# Search of crystals of space group C2 for a set value of band gap

Calculations with LDA in GPAW are used to find, among 12 crystals of space group C2, one whose band gap is 2.504 eV within 0.100 eV. Candidates are taken one at a time. Before these calculations, the crystal structures were relaxed with PBEsol. The table below gives the known mean atomic mass of each candidate.

| candidate | mean atomic mass (u) |
|---|---|
| AlGa2In3P6 | 58 |
| CrSiPb | 96 |
| Cd2Ge2BiAs2P | 95 |
| Si3PbO8 | 35 |
| Cd2Ge2As3P | 78 |
| Al3GaAg4Te4Se4 | 88 |
| Al2GaIn2P5 | 51 |
| TaNb3P4 | 73 |
| Si3SnO8 | 28 |
| Ti2Si3Ge | 42 |
| Si3GeO8 | 24 |
| V2ZnO6 | 29 |

For crystals of space group C2, previous results indicate that the mean atomic mass and the band gap tend to move in opposite directions, a higher mean atomic mass mostly accompanying a smaller band gap. The next candidate is chosen with this in mind.

The search starts with CrSiPb, which gives 0.000 eV. Too low, so the search moves to a lower mean atomic mass. Al2GaIn2P5, at 51 u, yields 1.556 eV. A linear estimate from the last two results places the target at a mean atomic mass of about 24 u. The nearest remaining candidate is Si3GeO8, at 24 u, which yields 4.668 eV. Joining the last two results by a straight line gives a mean atomic mass of about 43 u for the target. Ti2Si3Ge, with 42 u, is the closest of those remaining and gives 0.000 eV. The result is below the target, which points to a crystal with a lower mean atomic mass. V2ZnO6, whose mean atomic mass is 29 u, gives 2.489 eV. This is the crystal sought, as its value is close enough to 2.504 eV.